# Tuning the formation energy of Pd2SiGe (Pmn2_1) by share of Pd replaced by Pt

Looking for the share of Pd replaced by Pt that gives Pd2SiGe (Pmn2_1) a formation energy of -0.575 eV/atom (within 0.005 eV/atom). Using PBEsol in VASP. Settings are limited to 0, 25, 50, 75 and 100 %. Other values cannot be run.

Initial setting 25 %. Got -0.586 eV/atom.

Too low. One run does not show which way to go. Second run at 75 %: -0.616 eV/atom.

From a straight line through the last two results: about 7 %. Nearest setting, 0 %, gives -0.562 eV/atom.

No setting meets the target. The target of -0.575 eV/atom lies between the results for 0 % and 25 %. Neither result is within the tolerance. The closest is 25 %, with -0.586 eV/atom. A straight line between the two results reaches -0.575 eV/atom at about 14 %.